The aim is to find which of 14 films that contain aluminium has an electron affinity of 2.0 eV, within 0.1 eV. The electron affinity is calculated for one candidate at a time with HSEsol in the unnamed code. The crystal structures were relaxed beforehand with PBEsol, a different method from the one used for these values.

For each candidate, the band gap has been determined in earlier calculations:

| candidate | crystal structure | film | band gap (eV) |
|---|---|---|---|
| Al2GaInN4(100) | I-4 | 6.8 Å | 0.874 |
| InAlN2(11-20) | R-3m | 6.2 Å | 0.356 |
| Y3AlN4(11-20) | R-3m | 8.3 Å | 1.395 |
| NbAlO4(010) | Pnc2 | 6.9 Å | 4.262 |
| AlInSbAs(11-20) | P3m1 | 13.0 Å | 1.390 |
| GaAlP2(11-20) | R3m | 7.7 Å | 1.914 |
| Sc3AlN4(010) | C2/m | 7.7 Å | 1.605 |
| Al4SbAsP2(11-20) | R3m | 4.0 Å | 2.569 |
| GaAlN2(11-20) | R3m | 9.4 Å | 3.275 |
| YAlO3(11-20) | R-3c | 10.5 Å | 5.660 |
| AlInCu2O4(10-10) | P-3m1 | 13.3 Å | 1.612 |
| Al2TeC(11-20) | R3m | 12.7 Å | 1.038 |
| ScZnAlO4(11-20) | R3m | 8.0 Å | 4.724 |
| Al3InSb3As(11-20) | R3m | 13.0 Å | 0.777 |

The choice was guided by a trend found in earlier results for films that contain aluminium: where the band gap is larger, the electron affinity is mostly smaller.

1. Al3InSb3As(11-20) is calculated first and gives 4.3 eV.
2. The value exceeds the target. The next candidate therefore has a larger band gap: ScZnAlO4(11-20), at 4.724 eV, which gives 2.2 eV.
3. A straight line through the last two results puts the target at a band gap of about 5.100 eV. Of the remaining candidates, YAlO3(11-20) comes nearest, with 5.660 eV, and gives 2.0 eV.

As the result lies within the tolerance, the search ended with this crystal.